The task is to find the shear strain between [11-20] and [1-100] at which the band gap of GaAlN2 (R3m) reaches 2.48 eV, within 0.01 eV, using PBEsol calculations in VASP 6.6.1. The available settings were limited to 0, +2.25, +4.5 and +6.75 %.

The first run, at +2.25 %, gives 2.58 eV.

This is too high, and one run does not show which way to go, so a second run is made at +4.5 %. It gives 2.48 eV.

Here the target of 2.48 eV is met within the tolerance, after two runs in total.